Calculations with SevenNet-l3i5 in SevenNet 0.13.0 determine at which share of Ti replaced by Hf the volume per atom of Ti3VO8 (C2/m) reaches 11.053 Å³ within 0.080 Å³. Runs exist for 0, 33.3, 66.7 and 100 % and for no other setting.

Starting at 100 %, the result is 12.114 Å³. The first run used an extreme setting and gave a value above the target, so only settings on one side remain. The next is 66.7 %, which gives 11.583 Å³. From a straight line through the last two results, the target lies at about 33 %. We run at 33.3 %, the nearest setting available, and obtain 11.099 Å³. This lies within tolerance, so the search stops after three runs.